Finding the strain along [001] under uniaxial stress that gives Ba2ZrSnO6 (P4/mmm) the wanted mean nearest-neighbour distance

Let's find which strain along [001] under uniaxial stress brings the mean nearest-neighbour distance of Ba2ZrSnO6 (P4/mmm) to 2.226 Å, within 0.001 Å. The calculations use PBEsol in VASP. Runs exist for -1.5, 0, +1.5 and +3 %. Those are the only settings we can pick from.

So first we try 0 %. That gives 2.238 Å. The current value is too high. It is known that stretching a crystal usually moves its atoms apart. Following that, the next setting is -1.5 %, with a result of 2.226 Å. So the result falls within the tolerance, and the search is finished after two runs.